Using GPAW with PBEsol+D3(BJ), we search for the biaxial strain in the (0001) plane at which SiO2 (P3_221) reaches a minimum direct gap of 6.065 eV, within 0.004 eV. Calculations are available only at the following settings: -4.5, -3, -1.5 and 0 %.

The search begins at 0 %, where the result is 6.004 eV.

Since the first run already sat at one end of the range of settings and its value was too low, the remaining candidates all lie on one side of it. Of these, -3 % comes next, and it gives 6.066 eV.

This is within the tolerance of the target, so the search ends here.